Using PBE+D3(BJ) in GPAW, we determined the biaxial strain in the (0001) plane required for the mean nearest-neighbour distance of GaInTeSe (R3m) to equal 2.626 Å within 0.002 Å. Runs are available at -2.4, -1.2, 0, +1.2 and +2.4 % and at no other settings.

The first calculation, at +2.4 %, gave 2.657 Å. The current result was too high, and given that stretching a crystal usually moves its atoms apart, the appropriate next setting was 0 %. This run returned 2.642 Å. The last two results, joined by a straight line, point to about -2.6 %. A calculation at the nearest available setting, -2.4 %, gave 2.627 Å. With this value inside the tolerance, the search was concluded.

The runs set out above are listed again below, in the order in which they were completed.

| strain (%) | mean nearest-neighbour distance (Å) |
|---|---|
| 2.4 | 2.657 |
| 0 | 2.642 |
| -2.4 | 2.627 |